# The pressure at which ZnSe (rock salt) attains a given mean nearest-neighbour distance

The task is to find the pressure that brings the mean nearest-neighbour distance of ZnSe (rock salt) to 2.6389 Å, within 0.0040 Å, with rSCAN calculations in VASP. No settings other than 0, 2, 4 and 8 GPa were accessible to the calculations.

The first run, at 0 GPa, gives 2.6578 Å. The result is too high, and because pressure usually brings the atoms closer together, the search moves to 4 GPa, where the value is 2.6185 Å.

A linear estimate from the last two runs puts the target near 1.9 GPa. The closest setting available is 2 GPa, which gives 2.6374 Å. This falls within the tolerance, which concludes the search.